# Selecting from single layers by ionisation energy

The question is which of 10 single layers has an ionisation energy of 7.05 eV within 0.10 eV. To answer it, we calculate the ionisation energy with PBEsol in VASP, taking the candidates one by one. Earlier calculations provide the band gap for each of the candidates, and we collect these values in the table that follows.

<table>
<tr><th>candidate</th><th>band gap (eV)</th></tr>
<tr><td>SnSO4</td><td>4.40</td></tr>
<tr><td>MnBr2</td><td>1.33</td></tr>
<tr><td>LiIO4</td><td>2.55</td></tr>
<tr><td>TiCdCl6</td><td>2.03</td></tr>
<tr><td>ZnCdBr4</td><td>3.38</td></tr>
<tr><td>MnBi2Se4</td><td>0.56</td></tr>
<tr><td>Bi4Sb2Te6S3</td><td>0.70</td></tr>
<tr><td>RbF</td><td>4.85</td></tr>
<tr><td>Zr2Hf2Se5S3</td><td>0.51</td></tr>
<tr><td>Pt3Te2Se2S2</td><td>0.78</td></tr>
</table>

For single layers, earlier results suggest that the band gap and the ionisation energy tend to rise together: a larger band gap mostly comes with a higher ionisation energy. This helps us choose among the candidates.

Beginning with SnSO4, we find an ionisation energy of 8.05 eV.

Since the result is too high, ZnCdBr4 comes next. Its band gap of 3.38 eV is smaller. The calculation gives 7.04 eV.

This crystal thus meets the target of 7.05 eV within the tolerance, and the search is complete after two runs.